The task was to identify which of 11 crystals that contain nitrogen has a shear modulus of 158.0 GPa within 4.0 GPa. The shear modulus was computed successively for individual candidates with PET-MAD-S 1.6+D3(BJ) in UPET. Earlier calculations provide the formation energy for all candidates, as summarised below.

\begin{tabular}{lrr}
\hline
candidate & structure & formation energy (eV/atom) \\
\hline
Al2PN & R3m & -0.827 \\
Y3Sc2InN6 & Pm & -1.778 \\
Al5GaN6 & P31m & -1.532 \\
YSc2N3 & P-3m1 & -2.180 \\
YGa2N3 & P-3m1 & -0.770 \\
Sc2Al2InN5 & R-3m & -1.467 \\
Hf3Si3N8 & P-6 & -1.390 \\
YSc2AlN4 & R3m & -1.945 \\
YIn2N3 & P-3m1 & -0.719 \\
YSc4N5 & I4/m & -2.219 \\
YSc2InN4 & C2/m & -1.649 \\
\hline
\end{tabular}

For crystals that contain nitrogen, earlier results indicate that the shear modulus is mostly lower where the formation energy is higher. The search made use of this relation.

The calculation for YGa2N3, taken first, gives 101.6 GPa. As the result falls short of the target, we turned to a crystal with a lower formation energy, namely YSc2InN4 (-1.649 eV/atom), which yields 123.5 GPa. With the value below the target, the search moved to YSc2N3, a crystal with a lower formation energy (-2.180 eV/atom), which gives 149.6 GPa. The value lies below the target. The next candidate, YSc4N5, has a lower formation energy of -2.219 eV/atom and gives 157.4 GPa. This crystal thus satisfies the target of 158.0 GPa within the tolerance and is the one sought.